Which pressure brings the lattice parameter a of LaNi2Sn2 (I4/mmm) to 4.4286 Å, within 0.0050 Å? Calculations with r2SCAN in VASP can answer this. The available settings are limited to 0, 2, 4 and 8 GPa, so the answer has to be taken from among these.

At 0 GPa, the calculation gives 4.4661 Å.
At this point the result is too high. It is known that pressure usually shortens the lattice parameters, so the search moves to 2 GPa. This gives 4.4385 Å.
Since the previous step helped but did not suffice, 4 GPa was tried next and gave 4.4133 Å.
Neither 2 GPa nor 4 GPa gives a result within the tolerance, although the target of 4.4286 Å lies between their results and the two are neighbouring settings. The search therefore ends with no match. The better of the two is 2 GPa, at 4.4385 Å, and a straight line between the results would meet the target near 2.8 GPa.